For CdAgIrSn (P2_1), the goal is a mean nearest-neighbour distance of 2.7245 Å, with a tolerance of 0.0010 Å. The setting to vary is the biaxial strain in the (100) plane, and each run is a PBE calculation in VASP. The available runs cover -1.6, -0.8, 0, +0.8 and +1.6 % and nothing in between.

Starting from 0 %, the calculation gives 2.7187 Å. The value so far is too low. Since stretching a crystal usually moves its atoms apart, the next setting to try is +0.8 %, which gives 2.7246 Å. The value meets the target of 2.7245 Å within the tolerance. The search is complete after two runs.